The task is to find, among 12 crystals that contain arsenic, a crystal with a minimum optical phonon frequency of 48.9 cm⁻¹, within 2.0 cm⁻¹. The minimum optical phonon frequency is computed for one candidate after another, using PET-OMat-S in UPET 0.3.1. For each candidate, the bulk modulus is known from earlier work. We list them here.

| candidate | bulk modulus (GPa) |
|---|---|
| Ga2In5As3P4 (R3m) | 56.24 |
| Al5Sb3AsP (R3m) | 55.79 |
| Ga6BSb4As3 (R3m) | 53.46 |
| ZrAs (P6_3/mmc) | 114.67 |
| VFeAs2 (P-3m1) | 126.58 |
| ZrPd7As2 (I4/mmm) | 138.20 |
| Ga5InAs2P4 (Cm) | 65.57 |
| Ba2CuAuAs2 (P-6m2) | 51.86 |
| SrIrAs (P6_3/mmc) | 79.59 |
| Ga7Sb2As2P3 (R3m) | 58.05 |
| Mg4SiSn3As8 (P3m1) | 42.76 |
| Al4As2PN (R3m) | 81.75 |

Earlier results give us a guide for crystals that contain arsenic. The bulk modulus and the minimum optical phonon frequency mostly rise together in them. So a higher bulk modulus points to a higher minimum optical phonon frequency.

First we take ZrAs. Its minimum optical phonon frequency is 87.9 cm⁻¹. The result exceeds the target. The next candidate should have a lower bulk modulus. We take Al4As2PN, whose bulk modulus is 81.75 GPa, and obtain 56.2 cm⁻¹. A straight line through the last two results puts the target at a bulk modulus of about 74.17 GPa. Of the remaining crystals, SrIrAs comes nearest, with 79.59 GPa. It gives 48.0 cm⁻¹. The result for SrIrAs, 48.0 cm⁻¹, meets the target of 48.9 cm⁻¹. The search took three runs.